Selecting a crystal by band gap from a set of crystals that contain gallium

Consider 14 crystals that contain gallium. Using PBEsol in Quantum ESPRESSO, we calculate the band gap candidate by candidate until one reaches 5.892 eV within 0.060 eV. The crystal structures used here had been relaxed beforehand with another method, PBE. We begin with the mean atomic mass, already known for each candidate and collected in the table.

<table>
<tr><th>candidate</th><th>mean atomic mass (u)</th></tr>
<tr><td>Nb3Ga (Pm-3n)</td><td>87.11</td></tr>
<tr><td>GaPt3 (Cu3Au type)</td><td>163.74</td></tr>
<tr><td>AlGa2In2N5 (I-4m2)</td><td>46.61</td></tr>
<tr><td>InGaZnO4 (R3m)</td><td>44.85</td></tr>
<tr><td>MnGa (P4/mmm)</td><td>62.33</td></tr>
<tr><td>BaNaGaF6 (P312)</td><td>38.23</td></tr>
<tr><td>Ga6Se7 (P2_1/m)</td><td>74.70</td></tr>
<tr><td>GaInSbN (P3m1)</td><td>80.08</td></tr>
<tr><td>GaMo3 (Pm-3n)</td><td>89.39</td></tr>
<tr><td>AlGaIn3Sb5 (Cm)</td><td>105.00</td></tr>
<tr><td>Ga3AlAs4 (P-43m)</td><td>66.98</td></tr>
<tr><td>AlGaIn2N4 (P3m1)</td><td>47.80</td></tr>
<tr><td>Y3GaN4 (R-3m)</td><td>49.06</td></tr>
<tr><td>AlGa4P5 (Cm)</td><td>46.07</td></tr>
</table>

Earlier results for crystals that contain gallium show that mean atomic mass and band gap mostly move in opposite directions, so that a higher mean atomic mass tends to go with a smaller value of band gap. We use this to guide the choice among the candidates.

1. For Ga6Se7, our first candidate, the result is 0.592 eV.
2. That falls short, so we pick a candidate with a lower mean atomic mass, namely BaNaGaF6 (38.23 u), which yields 5.916 eV.

This is the crystal we were looking for, and it took two runs to find it.